The aim here is to find the share of Hf replaced by V at which HfO2 (P4_2/nmc) has a lattice parameter a of 3.577 Å, to within 0.002 Å, using r2SCAN in the unnamed code. The calculations are limited to a fixed set of settings, namely 0, 6.25, 12.5 and 25 %.

At 6.25 %, the starting point, the result is 3.570 Å.

That falls short of the target, but with one point we cannot say which way to move. A run at 12.5 % gives 3.568 Å.

That moved away from the target, so we turn around and try 0 %, which yields 3.577 Å.

This meets the tolerance, and the search ends here, having taken three runs in total.